# Finding the biaxial strain in the (001) plane that gives Mg3BN3 (P4/mmm) a chosen basal-plane lattice thermal conductivity at 300 K

At what biaxial strain in the (001) plane does the basal-plane lattice thermal conductivity at 300 K of Mg3BN3 (P4/mmm) come to 29.44 W/(m K), within 0.60 W/(m K)? Calculations with PBEsol in Quantum ESPRESSO answer this. The available settings are limited to -3, -2, -1 and 0 %.

We start at 0 % and get 18.10 W/(m K).

The first run already used a setting at one end of the range, and its result came out too low. That leaves only the settings on one side, so the next run uses −1 %, which gives 22.09 W/(m K).

Drawing a straight line through the last two results, we expect the target near −2.8 %. We take the closest available setting, −3 %, and get 29.62 W/(m K).

This lies within the tolerance around the target of 29.44 W/(m K), and the search stops after three runs.